**Locating the biaxial strain in the (001) plane at which ScZrGa2 (Pmmm) reaches a target strain normal to the plane**

We search for the biaxial strain in the (001) plane at which the strain normal to the plane of ScZrGa2 (Pmmm) reaches 2.48 % within 0.20 %, using PBEsol calculations in VASP. The available settings are limited to -2, -1, +1 and +2 %.

Our starting point is +2 %, with a result of -2.13 %.

We know that a crystal that is stretched in a plane usually gets thinner across it. As the present value is too low, the search continues with -1 % and obtains 1.15 %.

A straight line through the last two runs reaches the target at about -2.2 %. The nearest available setting is -2 %, which gives 2.36 %.

This satisfies the tolerance, and the search concludes.